## Finding a crystal with a set maximum zone-centre phonon frequency without LO shift among crystals of space group P2_1

Among 13 crystals of space group P2_1, which reaches a maximum zone-centre phonon frequency without LO shift of 192.8 cm⁻¹ to within 10.0 cm⁻¹? MACE 0.3.16 calculations with MACE-MPA-0, one candidate at a time, will tell.

Previous calculations provide the mean nearest-neighbour distance for each candidate, shown in the table.

| candidate | mean nearest-neighbour distance (Å) |
|---|---|
| InNi2Sb | 2.591 |
| Ru2SiPb | 2.489 |
| Ru2SiSn | 2.487 |
| CrAlFeSb | 2.526 |
| GaOs2P | 2.298 |
| PdRuGe2 | 2.497 |
| NiRuSi2 | 2.358 |
| Ru2SiGe | 2.431 |
| CrAlCoSb | 2.522 |
| TiNbO4 | 2.036 |
| Al2GaAsN2 | 2.024 |
| CoPtSi2 | 2.370 |
| CoPdSi2 | 2.378 |

Among crystals of space group P2_1, a larger mean nearest-neighbour distance has mostly gone with a lower maximum zone-centre phonon frequency without LO shift in earlier results, and the search uses this.

CrAlFeSb comes first and gives 291.4 cm⁻¹. The result is above the target. We move to a larger mean nearest-neighbour distance and take InNi2Sb (2.591 Å), which gives 193.9 cm⁻¹. This crystal matches the target value 192.8 cm⁻¹, so the search stops after two runs.